In this search, the setting that changes is the shear strain between [010] and [001], and the goal is a mean nearest-neighbour distance of 2.3437 Å for CoAs2 (P2_1/c), within 0.0004 Å. All runs use MACE-MPA-0 in MACE. The calculations can only be carried out at a fixed set of settings, namely 0, +1.5, +3 and +4.5 %.

A first calculation at 0 % yields 2.3459 Å. The first run already used a setting at one end of the available range, and its result came out too high. That leaves only settings on one side to try, so the next run uses +1.5 %. It gives 2.3438 Å. This is close enough to the target of 2.3437 Å, so the search stops after two runs.